Target: a mean nearest-neighbour distance of 1.5580 Å (tolerance 0.0004 Å) for BN (wurtzite), adjusted through the biaxial strain in the (10-10) plane. Method: PET-OMat-S, UPET. The computed settings are restricted to -0.8, 0, +0.8 and +1.6 %.

The search starts at +0.8 %, with a result of 1.5665 Å. Because stretching a crystal usually moves its atoms apart and the present value is too high, setting −0.8 % was taken next. It gave 1.5581 Å. The run at −0.8 % gives 1.5581 Å, which meets the target of 1.5580 Å. The search required two runs.